### The electron affinity across films with (110) faces that contain selenium and the search for a match

We searched 9 films with (110) faces that contain selenium for an electron affinity of 3.60 eV (within 0.04 eV). The electron affinity of each candidate was computed in turn with HSE06 in VASP 6.6.1. Before the calculations reported here, each structure was relaxed with PBE.

Each candidate's band gap is already available from earlier calculations, and we list these values here.

| candidate | crystal structure | film | band gap (eV) |
|---|---|---|---|
| GaCuSe2(110) | I-42d | 8.0 Å | 2.00 |
| ZnSe(110) | – | 12 Å, Se at the surface | 2.69 |
| Si7Se2S12(110) | – | 14 Å, Se at the surface | 3.10 |
| HgCdSe2(110) | Pmn2_1 | 11.4 Å | 1.49 |
| InAgSe2(110) | I-42d | 10.9 Å | 1.77 |
| ZnSe2(110) | Pa-3 | 4.5 Å | 2.02 |
| CaSe(110) | rock salt | 10.5 Å | 2.60 |
| HgSe(110) | zinc blende | 6.6 Å | 1.39 |
| InCuSe2(110) | I-42d | 8.3 Å | 1.49 |

For films with (110) faces that contain selenium, earlier results indicate that the electron affinity is mostly smaller where the band gap is larger. We rely on this when choosing candidates.

Calculating CaSe(110) first, we find an electron affinity of 2.24 eV. The value lies below the target, so we move to HgSe(110), whose smaller band gap of 1.39 eV should help. It gives 4.48 eV. From a linear estimate based on the last two results, the target corresponds to a band gap near 1.87 eV. The closest remaining candidate is InAgSe2(110) (1.77 eV), which yields 4.48 eV. The value lies above the target, so we move to ZnSe2(110), whose larger band gap of 2.02 eV should help. It gives 3.94 eV. None of the candidates left untried has a band gap between 2.02 eV and 2.60 eV, which is where the results and the search rule place the crystal we want. We therefore close the search without a match. Of all the crystals computed, ZnSe2(110) came nearest, at 3.94 eV.